This section determines the biaxial strain in its plane required for HfSe2 (single layer) to reach a film height of 3.129 Å within 0.007 Å. All runs were performed in SIESTA 5.4.2 at the PBE level. The runs are restricted to the settings 0, +1, +2 and +4 %.

Starting at +2 % gave 3.091 Å.

The value falls short of the target, and with a single point the direction of change is unknown. A second calculation at +1 % gave 3.124 Å. The required value of 3.129 Å is reproduced within the tolerance. No further settings were tried.